Let us ask at what thickness of a film with (11-20) faces the mean nearest-neighbour distance of MgZnO2 (P3m1) equals 1.961 Å, allowing a tolerance of 0.001 Å. The answer comes from calculations with PBE, made in SIESTA 5.4.2. For this question the available settings are 4.9, 6.6, 8.2 and 9.9 Å, and the answer must be drawn from among them.

We begin at 4.9 Å and obtain 1.941 Å. The first run used a setting at one end of the available range, and its value came out too low. Only the settings on one side of it therefore remain, and the next is 6.6 Å, which gives 1.942 Å. The direction was right but the distance too small. The next run, at 9.9 Å, gives 1.961 Å. The target of 1.961 Å is thus met within the tolerance, and the search ends.